## Dependence of the volume per atom of TaN (WC type) on pressure

This section determines the pressure for which the volume per atom of TaN (WC type) is 10.503 Å³ within 0.020 Å³. All runs use PET-MAD-S 1.6 in UPET. Runs are available at 0, 3, 6 and 12 GPa and at no intermediate or further settings.

The first calculation is done at 0 GPa and gives 10.736 Å³. It is known that pressure lowers the volume per atom. With the current value too high, this points to 3 GPa as the next setting. The run gave 10.613 Å³. The straight line through the two most recent results crosses the target at about 5.7 GPa. At 6 GPa, the nearest setting available, the result is 10.499 Å³. This is sufficiently close to the target of 10.503 Å³, so the search ends after three runs.